The search looks among 10 crystals that contain aluminium for one with a Young's modulus of 93.70 GPa ± 4.00 GPa. Candidates are calculated one by one with PET-OMat-S in UPET.

For each candidate, the formation energy is known from earlier calculations:

| candidate | structure | formation energy (eV/atom) |
|---|---|---|
| AlPd3 | I4/mcm | -0.65 |
| LaYAl4Rh6 | P6/mmm | -0.89 |
| Al3As2P | I-4m2 | -0.52 |
| AlGa5Sb3P3 | R3 | -0.20 |
| Y2Sc3AlN6 | Pmmm | -1.62 |
| Al2Ga3As2P3 | R3m | -0.45 |
| BaEuAl8 | Cmmm | -0.26 |
| AlPd | CsCl type | -0.87 |
| Al5AsP3N | Imm2 | -0.60 |
| AlSb | Pa-3 | -0.04 |

Among crystals that contain aluminium, a higher formation energy has mostly gone with a lower Young's modulus in earlier results, and the search uses this as a guide.

1. The first candidate is LaYAl4Rh6, with a Young's modulus of 180.46 GPa.
2. Since the value is above the target, the next candidate has a higher formation energy: BaEuAl8 at -0.26 eV/atom, giving 69.55 GPa.
3. Linear estimate from the last two results: a formation energy of about -0.40 eV/atom. Nearest remaining candidate: Al2Ga3As2P3 (-0.45 eV/atom). Result: 109.96 GPa.

After three runs, the search ends without a match. The results and the guiding rule place the required formation energy between -0.45 eV/atom and -0.26 eV/atom, but no untried candidate falls in that interval. The nearest value came from Al2Ga3As2P3, with 109.96 GPa.